**Searching crystals of three elements for a wanted bulk modulus**

Which of 8 crystals of three elements has a bulk modulus of 201.0 GPa, within 7.0 GPa? I calculated the bulk modulus for one candidate at a time, using PBEsol in the unnamed code.

Below is the mean nearest-neighbour distance of each candidate, taken from earlier calculations.

```
candidate         structure  mean nearest-neighbour distance (Å)
VMoN2                 P-6m2                                2.090
Sc2ZrN3               P-3m1                                2.241
Al4AsP3                 R3m                                2.377
GaIn6Sb7                 R3                                2.760
ZnSiSb2               I-42d                                2.595
In4SbP3               P-43m                                2.597
KTaO3      cubic perovskite                                2.158
In3AsN2               I-4m2                                2.263
```

For crystals of three elements, earlier results show a lower bulk modulus mostly in those with a larger mean nearest-neighbour distance. The search follows this. The search begins with In4SbP3, whose bulk modulus is 58.3 GPa. Too low. I moved to a smaller mean nearest-neighbour distance with In3AsN2 (2.263 Å), which gives 97.4 GPa. Below the target. VMoN2 has a smaller mean nearest-neighbour distance, 2.090 Å, and gives 368.4 GPa. A straight line through the last two results puts the target at a mean nearest-neighbour distance of about 2.197 Å. Of those left, KTaO3 comes nearest (2.158 Å), and it gives 203.0 GPa. This crystal is the one being sought, so the search ends after four runs.